The density of TaAs (NiAs type) as a function of the share of As replaced by P

The aim of this part is to find the share of As replaced by P at which the density of TaAs (NiAs type) reaches 11.99 g/cm³, to within 0.05 g/cm³, using PBEsol calculations in VASP 6.6.1. Only the settings 0, 33.3, 50, 83.3 and 100 % were available for the runs.

The search begins at 100 %, where the result is 11.42 g/cm³.

A value below the target was obtained in the first run, which used a setting at one end of the range. The search is therefore continued on the one remaining side, with 83.3 %. The result is 11.62 g/cm³.

The last two runs give a straight line that meets the target at roughly 52 %, and the run at the closest available setting, 50 %, gives 11.99 g/cm³.

This value is sufficiently close to the target, and so no further runs were needed.

Every run described in this section appears in the table below, ordered from first to last.

| share replaced (%) | density (g/cm³) |
|---|---|
| 100 | 11.42 |
| 83.3 | 11.62 |
| 50 | 11.99 |